# Search over pressure for a target lattice parameter c in CsPbHCO3 (P-6m2)

The question addressed here is what pressure gives CsPbHCO3 (P-6m2) a lattice parameter c of 4.8025 Å, within 0.0090 Å. It is answered by a sequence of r2SCAN calculations in VASP. Calculations are available only at the following settings: 0, 1.5, 3 and 4.5 GPa.

A first calculation at 0 GPa returns 4.8694 Å. So far the result is too high. It is known that pressure usually shortens the lattice parameters. The search therefore moves to 1.5 GPa, which yields 4.8000 Å. This lies within the tolerance around the target of 4.8025 Å, and the search ends after two runs. By interpolation between the results, the setting for exactly 4.8025 Å is estimated at about 1.45 GPa.